### The net spin moment per atom of crystals of three elements and selection of a candidate with the target value

A crystal with a net spin moment per atom of 0.26 μB, within 0.04 μB, was searched for among 11 crystals of three elements. To this end, the net spin moment per atom was computed with VASP 6.6.1, using optB88-vdW, for one candidate at a time. The crystal structures had been relaxed beforehand with PBEsol.

Values of the density of states near the Fermi level are available from earlier calculations for all candidates and are collected in the following table.

\begin{tabular}{lrr}
\hline
candidate & structure & DOS within 0.2 eV of the Fermi level (states/eV per atom) \\
\hline
CaRuO3 & cubic perovskite & 0.504 \\
RuPbO3 & cubic perovskite & 0.622 \\
MnAl2Co & P4/mmm & 0.648 \\
CrFeSb2 & P-3m1 & 0.764 \\
MnCoNi2 & P2/m & 1.362 \\
Co2PtRh & P3m1 & 1.138 \\
SrRuO3 & cubic perovskite & 0.548 \\
Mn3AlN & Pm-3m & 0.635 \\
BaRuO3 & cubic perovskite & 0.659 \\
MnFe3Co2 & P4/mmm & 1.058 \\
Co3RuSi4 & R3 & 0.599 \\
\hline
\end{tabular}

Among crystals of three elements, a higher density of states near the Fermi level has been found in earlier results to go mostly with a larger net spin moment per atom, and the selection was guided accordingly. The search was started with MnAl2Co, giving 0.36 μB. The result lay above the target. Accordingly, a candidate with a lower density of states near the Fermi level was selected, namely Co3RuSi4 (0.599 states/eV per atom), which gave 0.10 μB. The result lay below the target. Accordingly, a candidate with a higher density of states near the Fermi level was selected, namely Mn3AlN (0.635 states/eV per atom), which gave 0.53 μB. The value being above the target, the next candidate was RuPbO3, which has a lower density of states near the Fermi level (0.622 states/eV per atom). It gave 0.25 μB. Agreement within the tolerance was thereby obtained, and the search among the crystals was ended after four runs.